The aim is to find which of 10 crystals of space group Cm has an effective hole mass of 1.901 mₑ, within 0.070 mₑ. The effective hole mass is calculated for one candidate at a time with PBEsol in VASP 6.6.1. The table below lists the band gap of each candidate, taken from earlier calculations.

| candidate | band gap (eV) |
|---|---|
| Cd6Te5Se | 0.51 |
| AlGa3In2As5P | 0.36 |
| Zn3In2GeO8 | 0.79 |
| ZnCd6S7 | 1.09 |
| Al2In3As5 | 0.41 |
| Nb2SnPb3O9 | 1.16 |
| ZnCu2SiSeS3 | 1.03 |
| Ge2BiSbS5 | 0.32 |
| ScGaIn4N6 | 0.94 |
| Al4GaB3P8 | 0.57 |

For crystals of space group Cm, earlier results indicate that the effective hole mass is mostly larger when the band gap is larger. This rule guided the next choice.

ZnCu2SiSeS3 is calculated first. Its effective hole mass is 0.455 mₑ.

The value is under the target. Next is Nb2SnPb3O9, whose band gap is larger, at 1.16 eV. The result is 1.854 mₑ.

This crystal is therefore the one that was looked for.